# Finding the biaxial strain in the (0001) plane at which Ca2LaFeO6 (R-3) reaches a set density

I want the biaxial strain in the (0001) plane that brings the density of Ca2LaFeO6 (R-3) to 4.73 g/cm³, within 0.01 g/cm³, and I find it through PET-OMat-S calculations in UPET. Only the following settings can be used for a run: -3.6, -2.4, -1.2 and 0 %.

Starting at 0 %, I get 4.51 g/cm³. So far the result has been too low. Stretching a crystal usually lowers its density, which is why I chose -2.4 % for the next run. The result was 4.66 g/cm³. Drawing a straight line through the last two points, I expect the target at about -3.5 %. The run at -3.6 %, the nearest setting, gives 4.73 g/cm³. With that, the target is met and no further runs are needed.

The following table gives the complete sequence of runs, in the order I ran them.

| strain (%) | density (g/cm³) |
|---|---|
| 0 | 4.51 |
| -2.4 | 4.66 |
| -3.6 | 4.73 |